This memo records a search for the biaxial strain in the (0001) plane at which VTeSe (P-6m2) reaches a density of states near the Fermi level of 0.869 states/eV per atom, give or take 0.008 states/eV per atom. All runs use LDA in GPAW. The geometries come from an earlier relaxation with rev-vdW-DF2. I can run the calculation at -3.6, -2.4, -1.2 and 0 % and at no other setting.

My first setting was 0 %, which gives 0.784 states/eV per atom.

I began at one end of the available settings. The value was too low, so the only settings left to try were on one side, and I continued with -1.2 %. It gave 0.870 states/eV per atom.

That is within tolerance, so I stopped there.